The aim was to find the pressure at which the density of Al2GaAs2P (P3m1) reached 4.040 g/cm³, within 0.010 g/cm³. This was answered with PBEsol calculations in Quantum ESPRESSO. No runs were possible between or beyond the listed settings, which were 0, 1.5, 3, 4.5 and 6 GPa.

At 0 GPa, the first run gave 3.837 g/cm³. So far the value had been too low. It is known that pressure raises the density. On that basis 1.5 GPa was chosen next, and it gave 3.909 g/cm³. From the last two runs, a linear estimate pointed to about 4.2 GPa. At 4.5 GPa, the nearest setting available, the result was 4.043 g/cm³. With this the target was reached within the tolerance. The search took three runs in total.